To find out at which shear strain between [001] and [110] the minimum direct gap of CdTe (zinc blende) equals 1.08 eV to within 0.01 eV, a series of r2SCAN calculations was run in the unnamed code. Only the settings 0, +1.5, +3 and +4.5 % were available for the runs.

At 0 %, the first calculation gives 1.16 eV. Run one used an end setting and came out too high. That leaves settings on one side only. Next is +1.5 %, which gives 1.13 eV. According to a straight line through the last two points, the target lies at about +4.0 %. The nearest setting that can be used is +4.5 %, which gives 1.04 eV. Drawing a straight line through the last two results, the target would be reached at about +3.2 %. The closest setting available is +3 %, and it gives 1.08 eV. Since this result lies within the tolerance, the search was complete after four runs.